Screening crystals of space group P3m1 by maximum zone-centre phonon frequency without LO shift

The task: among 12 crystals of space group P3m1, find one with a maximum zone-centre phonon frequency without LO shift of 345.1 cm⁻¹, within 30.0 cm⁻¹. Each candidate is calculated in turn with PBEsol in VASP.

Each candidate has a known volume per atom. These values come from earlier calculations and are listed below.

```
candidate   volume per atom (Å³)
ZnSiSb2                    27.33
In2SbP                     29.83
MgZnCd2S4                  22.79
MgZnCd2Te4                 32.49
KLaZnH6                    10.80
MgZnCd2Se4                 26.29
AlB2N3                      7.37
TiAlAg                     16.21
BeCdNCl                    17.18
AlGaIn4N6                  13.94
ZrSi4C5                    11.42
Al2Ga2AsP3                 20.87
```

Earlier results for crystals of space group P3m1 show a trend. Those with a larger volume per atom mostly have a lower maximum zone-centre phonon frequency without LO shift. This guides the choice.

We start with MgZnCd2Se4. The result is 299.2 cm⁻¹.

The value is below the target. Next is MgZnCd2S4, with a smaller volume per atom of 22.79 Å³. It gives 371.0 cm⁻¹.

That is close enough to 345.1 cm⁻¹. The search ends after two runs.